The strain along [11-20] under uniaxial stress required for a prescribed uniaxial stress in MgZnO2 (P3m1)

The aim is to find the strain along [11-20] under uniaxial stress at which the uniaxial stress of MgZnO2 (P3m1) equals -1.7 GPa to within 0.4 GPa. I use PBEsol calculations carried out with GPAW 26.7.0. For this question I was limited to -3, -1.5, +1.5 and +3 %.

I start at -3 % and obtain -3.8 GPa. At this point my result was too low. It is known that more stretching needs more tensile stress, so the next setting I chose was -1.5 %, and it yielded -1.8 GPa. This is close enough to -1.7 GPa to meet the tolerance, and I stopped there.